# Finding the strain along [0001] under uniaxial stress at which Cd6TeSe5 (R3) reaches the wanted band gap

The task is to find the strain along [0001] under uniaxial stress giving Cd6TeSe5 (R3) a band gap of 0.549 eV, to within 0.007 eV. Runs are done with PBEsol in SIESTA. Runs are possible only at 0, +1, +2 and +3 %.

At 0 %, the first run gives 0.637 eV.

Since the first run, at an extreme setting, came out too high, settings on only one side are left. Next: +2 %, giving 0.549 eV.

This is close enough to the target, and the search ends after two runs.